The aim is a Poisson's ratio of 0.208 for LiPN2 (I-42d), within 0.001. The strain along [100] under uniaxial stress required is searched for with PBEsol in Quantum ESPRESSO 7.5. Calculations are available for -1, 0, +1 and +2 % only.

A first run at 0 % gives 0.211.

As the result is too high and its dependence on the setting is not yet known, +1 % is tried as a second point. It yields 0.207.

The target is thus met within the tolerance after two runs.